# Target strain normal to the plane for Co2Pt2Si3Ge (Pm): scan of biaxial strain in the (001) plane

At which biaxial strain in the (001) plane does the strain normal to the plane of Co2Pt2Si3Ge (Pm) reach 1.1 % within 0.2 %? Determined by calculations with PBEsol in VASP. Only the settings -2.4, -1.2, +1.2 and +2.4 % are available for runs.

First run at +1.2 % gives -1.1 %. -1.2 % comes next, because the value is too low and a crystal that is stretched in a plane usually gets thinner across it. It yields 1.2 %. The search is complete after two runs, as this result lies within tolerance. The setting for exactly 1.1 %, interpolated between runs, is about -1.10 %.